Adjusting biaxial strain in the (001) plane to obtain a given density for MnFe2 (Fmmm)

This section determines the biaxial strain in the (001) plane at which MnFe2 (Fmmm) attains a density of 8.708 g/cm³, within 0.010 g/cm³, using PBEsol calculations carried out in VASP. Calculations are available at -0.8, 0, +0.8 and +1.6 % and at no other settings.

A first calculation is made at +1.6 % and returns 8.439 g/cm³. So far the result is too low. It is known that stretching a crystal usually lowers its density, and this points the search toward +0.8 %. The value there is 8.523 g/cm³. A straight line through the last two runs reaches the target at about −0.96 %. The nearest available setting is −0.8 %, which gives 8.701 g/cm³. That is close enough to the target of 8.708 g/cm³, so no further run is needed.